# Candidates for a given minimum direct gap from crystals that contain oxygen

The goal is to find, among 12 crystals that contain oxygen, a crystal with a minimum direct gap of 2.54 eV. A deviation of 0.08 eV is accepted. The minimum direct gap of each candidate is computed separately with rSCAN in VASP. The crystal structures were relaxed beforehand with PBE.

The known mean atomic mass of each candidate is given in the following table.

```
candidate   structure  mean atomic mass (u)
Sr2HfTiO6      P4/mmm                 49.76
AlInO3            R32                 37.96
ZrAl2PbO6         R32                 44.84
CaIn2Si2O8      P-3c1                 34.91
BaHfAl2O6      P4/mmm                 46.58
HfTiO4             Pc                 48.39
GaPO4          P3_121                 27.45
SrSn2PbO6        Pmm2                 62.82
CaGa2Si2O8      P-3c1                 27.98
Mg4Zn3O7         R-3m                 28.95
BaTiAl2O6      P4/mmm                 33.52
BaZrAl2O6      P4/mmm                 37.85
```

The choice of candidates follows a trend seen in earlier results for crystals that contain oxygen. In these, a higher mean atomic mass usually comes with a smaller minimum direct gap.

The calculation for BaHfAl2O6 comes first. It yields 2.90 eV. Too high, so we move to a higher mean atomic mass. The candidate is Sr2HfTiO6, at 49.76 u. The calculation yields 2.53 eV. This crystal meets the requirement. The search ends after two runs.